For NiAs (NiAs type), the volume per atom is to be brought to 12.98 Å³ within 0.06 Å³ by choosing the pressure. Runs use PBEsol in SIESTA 5.4.2. Calculations are limited to 0, 5, 10 and 15 GPa.

First run at 0 GPa: the result is 14.09 Å³. The value so far is too high. Since pressure lowers the volume per atom, the next setting is 5 GPa, on the side this points to. It gives 13.67 Å³. On a linear estimate the target lies at about 13.2 GPa. The nearest setting that can be used is 15 GPa. It gives 12.97 Å³. This is close enough, and the search ends.